# Finding the share of Ca replaced by Mg at which CaS (rock salt) reaches a target transverse speed of sound

The transverse speed of sound of CaS (rock salt) depends on the share of Ca replaced by Mg. Using PET-OMAD-S in UPET, we search for the setting that brings it to 3.88 km/s, within 0.03 km/s. Only the settings 0, 25, 50, 75 and 100 % can be used in the calculations.

A first calculation is made at 50 %. The result is 4.08 km/s.

Too high so far. To find out which way the value moves, we try 0 % and obtain 3.87 km/s.

This agrees with the target of 3.88 km/s within the tolerance, which concludes the search after two runs.